Lattice parameter a of Y2GaAg (P4/mmm) as a function of pressure

This search looks for the pressure at which the lattice parameter a of Y2GaAg (P4/mmm) comes to 3.557 Å, to within 0.006 Å. PET-OMat-S calculations, run in UPET. Only 0, 1.5, 3 and 6 GPa are open for calculation.

Starting at 0 GPa: 3.572 Å. Current result: too high. Because pressure usually shortens the lattice parameters, 3 GPa is the setting to try next. The run gives 3.516 Å. Straight-line estimate: 0.8 GPa. Next run at 1.5 GPa, the nearest available, returns 3.543 Å. The target of 3.557 Å is bracketed by the neighbouring settings 0 GPa and 1.5 GPa, yet both results miss the tolerance. The nearer one is 1.5 GPa, giving 3.543 Å. A straight line between them reaches 3.557 Å at about 0.8 GPa. No available setting meets the target.